At which pressure does the change in volume per atom of Hf3Ti3C4 (P3m1) come to -8.833 %, within 0.300 %? We answer this with calculations using WC in SIESTA 5.4.2. Runs are possible only at 4, 8, 12 and 16 GPa, and the search therefore stays within this set.

We start at 8 GPa and obtain -4.817 %. The result exceeds the target. We test 4 GPa to learn which way the value moves and get -2.561 %. A linear estimate from the last two runs places the target near 15.1 GPa. We run at 16 GPa, the closest setting available, and obtain -8.761 %. The value falls within the tolerance. We stop the search.

All runs from this protocol appear below, in the order we carry them out.

| pressure (GPa) | change in volume (%) |
|---|---|
| 8 | -4.817 |
| 4 | -2.561 |
| 16 | -8.761 |